Using PBE in VASP, we calculated the formation energy for one candidate at a time in order to find which of 11 crystals of space group P4/mmm reaches −2.14 eV/atom within 0.10 eV/atom.

The mean atomic mass of every candidate is known in advance and is given in the following table.

| candidate | mean atomic mass (u) |
|---|---|
| CsYCr2O6 | 42.2 |
| Y2ZnRh | 86.5 |
| Ba2YNbO6 | 55.2 |
| CoNi6Pt | 75.8 |
| BaZr2SnO6 | 53.4 |
| Ba2HfTaO6 | 73.0 |
| Ca2SnPbO6 | 50.2 |
| AlGa3 | 59.0 |
| InNi2Ag | 85.0 |
| HfNiPb5 | 181.9 |
| CaOsSO2 | 58.9 |

The selection relied on a trend seen in earlier results for crystals of space group P4/mmm, in which a higher mean atomic mass usually accompanies a higher formation energy.

The first candidate, AlGa3, gave a formation energy of 0.03 eV/atom. With the result above the target, the search moved to CsYCr2O6, whose mean atomic mass is lower at 42.2 u, and obtained −2.10 eV/atom. As the value lies within the tolerance, this is the crystal sought, found after two runs.